Calculations with PET-MAD-S 1.6 in UPET are used to determine the pressure at which the lattice parameter a of LaB6 (Pm-3m) equals 4.119 Å, within a tolerance of 0.005 Å. Only the settings 0, 2.5, 5, 7.5 and 10 GPa can be used in the calculations.

At 0 GPa, the calculation yields 4.173 Å. The value obtained so far is too high. Since pressure usually shortens the lattice parameters, the next run uses 2.5 GPa, which gives 4.145 Å. A linear estimate from the last two runs places the target near 4.8 GPa. We therefore run at 5 GPa, the closest setting available, and obtain 4.120 Å. Since this is within the tolerance, the search is complete.

All of the runs discussed so far are collected in the following table, in the order of execution.

| pressure (GPa) | a (Å) |
|---|---|
| 0 | 4.173 |
| 2.5 | 4.145 |
| 5 | 4.120 |